Setting the mean nearest-neighbour distance of TlSe (P6_3/mmc) by varying the biaxial strain in the (0001) plane

We search for the biaxial strain in the (0001) plane that sets the mean nearest-neighbour distance of TlSe (P6_3/mmc) to 2.964 Å within 0.001 Å. Each run uses PBE in GPAW 26.7.0. Calculations are available only at -0.5, 0, +0.5 and +1 %.

Our first run uses 0 % and returns 2.956 Å. The first value is too low. To learn which way to move, we run at +0.5 %. This gives 2.948 Å.

We draw a straight line through the last two results. It reaches the target at about -0.50 %. At -0.5 %, the nearest option, we obtain 2.964 Å. This agrees with the target within the tolerance, and the search ends.